The question is this. At which biaxial strain in the (001) plane does the volume per atom of In2Ni3Cu3Sb2 (Pmm2) reach 16.06 Å³, within 0.04 Å³? We answer it with calculations using PET-MAD-S 1.6 in UPET. Runs can only be made at -3.6, -2.4, -1.2 and 0 %.

At 0 %, the starting point, the value comes out as 16.17 Å³. Here the result is too high. Since stretching a crystal usually gives it more volume, we can tell where to look rather than guess. The next run uses -1.2 %, and it yields 15.96 Å³. No available setting meets the target. Between the neighbours -1.2 % and 0 % the result crosses 16.06 Å³, but both miss it by more than the tolerance. The nearer one is -1.2 %, which gives 15.96 Å³. Drawing a straight line between them, we would expect the target at about -0.6 %.